The question was at which strain along [0001] under uniaxial stress the density of LaYAl2O6 (R32) reaches 5.96 g/cm³, to within 0.01 g/cm³. I've tried to answer it with PBEsol calculations in VASP. Bear in mind that the only settings available for runs are -2, -1, 0, +1 and +2 %.

To begin with I did a run at 0 % and got 6.00 g/cm³. So far the value had come out too high. As stretching a crystal usually lowers its density, the sensible next step was +2 %, and that run gave 5.92 g/cm³. Going by a straight line through the two most recent runs, the target should lie near +1.0 %. I used the nearest available setting, +1 %, which gave 5.96 g/cm³. That falls within the tolerance, so no further runs were needed.